Question: at which pressure does the product of resistivity and mean free path of YC2 (I4/mmm) reach 10.197 ×10⁻¹⁶ Ω m², within 0.040 ×10⁻¹⁶ Ω m²? Calculations with r2SCAN in the unnamed code answer it. We can run at 0, 3, 6 and 12 GPa only.

A first run at 0 GPa yields 10.659 ×10⁻¹⁶ Ω m².

Because the first run already sits at the end of the available range and its result is too high, the search continues on the one remaining side with 6 GPa, which yields 10.178 ×10⁻¹⁶ Ω m².

This meets the target of 10.197 ×10⁻¹⁶ Ω m² within tolerance, and no further runs are needed.